**Screening crystals that contain bismuth for a target Young's modulus**

Search among 11 crystals that contain bismuth for a Young's modulus of 91 GPa, within 3 GPa. Method: PBE+D3(BJ) in CP2K, one candidate per run.

Previously calculated formation energies of the candidates are as follows.

| candidate | structure | formation energy (eV/atom) |
|---|---|---|
| AlInBi2 | P3m1 | 0.125 |
| BiSbTe3 | R3m | −0.186 |
| BiSbBr6 | C2 | −0.920 |
| RbBiO2 | R-3m | −1.320 |
| BiSb | NiAs type | 0.083 |
| Ga2In2Bi3As | R3m | 0.037 |
| BiBr3 | C2/m | −0.982 |
| CsBiO2 | R-3m | −1.258 |
| BiSb3Te4Se2 | Cm | −0.181 |
| BiSb | R3m | −0.012 |
| KBiO2 | R-3m | −1.374 |

Earlier results for crystals that contain bismuth show that those with a higher formation energy mostly have a lower Young's modulus. This guides the choice of candidates. The first candidate is BiBr3, with a Young's modulus of 14 GPa. The value is too low. KBiO2, with a lower formation energy of −1.374 eV/atom, comes next and gives 101 GPa. By a linear estimate from the last two results, the target lies at about −1.329 eV/atom in formation energy. Next is RbBiO2 (−1.320 eV/atom): 97 GPa. Too high. Next is CsBiO2, with the higher formation energy of −1.258 eV/atom, giving 92 GPa. This is the crystal that was sought. The search ends.